The aim is to find, among 12 films with (010) faces that contain oxygen, a crystal with an electron affinity of 2.89 eV, to within 0.10 eV. Each candidate is calculated in turn with LDA in GPAW 26.7.0. The geometries come from an earlier relaxation with PBE.

The table below lists the band gap of every candidate, taken from earlier calculations.

```
candidate     crystal structure                     film  band gap (eV)
Zr2SeO3(010)                  –  10 Å, Se at the surface           1.70
ZrO2(010)                     –   10 Å, O at the surface           3.04
TiO2(010)                  Pbca                   13.9 Å           2.07
HfO2(010)                Pca2_1                   15.1 Å           3.40
GeSnO4(010)              Pmn2_1                    9.3 Å           1.35
ZrHfO4(010)                Pmmn                    7.2 Å           3.47
Ta2O5(010)                 Pmmn                   19.7 Å           0.91
Si2N2O(010)              Cmc2_1                    5.5 Å           2.72
SnSiO4(010)                Cmmm                    9.8 Å           1.06
Ge2N2O(010)              Cmc2_1                   11.7 Å           1.68
Si2P2O(010)              Cmc2_1                   12.7 Å           0.99
Zr2SO3(010)                   –   10 Å, S at the surface           2.09
```

Guide for the choice: in earlier results for films with (010) faces that contain oxygen, crystals with a larger band gap have mostly had a smaller electron affinity.

I start with Zr2SO3(010), which gives 5.13 eV.

Above the target, so the next candidate should have a larger band gap. ZrHfO4(010), at 3.47 eV, gives 2.84 eV.

This crystal fits the requirement. Search complete.